This section searches 10 films that contain oxygen for one whose electron affinity is 3.479 eV, within 0.200 eV. Each candidate is calculated in turn with BLYP in SIESTA. Structural relaxation had been done earlier, with PBE. The table below collects the band gap of the candidates, as found in earlier calculations.

| candidate | crystal structure | film | band gap (eV) |
|---|---|---|---|
| YAlO3(11-20) | R-3c | 5.3 Å | 4.10 |
| MgAlGaO4(11-20) | R3m | 6.3 Å | 2.50 |
| ScAlGa2O6(100) | – | 12 Å, Sc at the surface | 3.36 |
| AlGa2InO6(100) | – | 12 Å, In at the surface | 2.32 |
| MgV2O6(010) | C2/m | 3.5 Å | 2.37 |
| Li2NbBiO6(11-20) | R-3 | 10.5 Å | 0.77 |
| Li2ZrO3(010) | C2/c | 9.1 Å | 3.02 |
| Al2O3(001) | C2/m | 5.5 Å | 3.05 |
| TiSiO4(100) | Cmmm | 9.4 Å | 0.62 |
| SiO2(110) | C222_1 | 4.4 Å | 5.63 |

Since earlier results for films that contain oxygen show that those with a larger band gap mostly have a smaller electron affinity, the band gap of each candidate offered a guide to where its electron affinity would lie.

The first candidate is Li2NbBiO6(11-20), and its electron affinity comes out as 6.138 eV.

With the value too high, a candidate with a larger band gap follows. Al2O3(001), whose band gap is 3.05 eV, gives 3.349 eV.

The crystal therefore meets the condition, and no further candidates need to be checked.